The aim of this search is to find which of 10 crystals of two elements has a volume per atom of 30.80 Å³, within 0.90 Å³. The volume per atom is calculated with B3LYP in VASP for one candidate at a time.

For all candidates the mean atomic mass is available in advance, as shown below.

| candidate | mean atomic mass (u) |
|---|---|
| InTe (rock salt) | 121.2 |
| LiCl (rock salt) | 21.2 |
| GaN (zinc blende) | 41.9 |
| MgO (WC type) | 20.2 |
| BAs (zinc blende) | 42.9 |
| GaP (zinc blende) | 50.3 |
| BN (zinc blende) | 12.4 |
| PbSe (rock salt) | 143.1 |
| HfO2 (fluorite) | 70.2 |
| GaSb (zinc blende) | 95.7 |

For crystals of two elements, it is known from earlier results that the mean atomic mass and the volume per atom mostly rise together: those with a higher mean atomic mass tend to have a larger volume per atom. This served as a guide in choosing. Starting with HfO2, the calculated volume per atom is 10.87 Å³. With the result too low, PbSe is chosen next for its higher mean atomic mass of 143.1 u. It gives 31.15 Å³. Since this lies within the tolerance, the crystal in question is the one sought, and the search stops after two runs.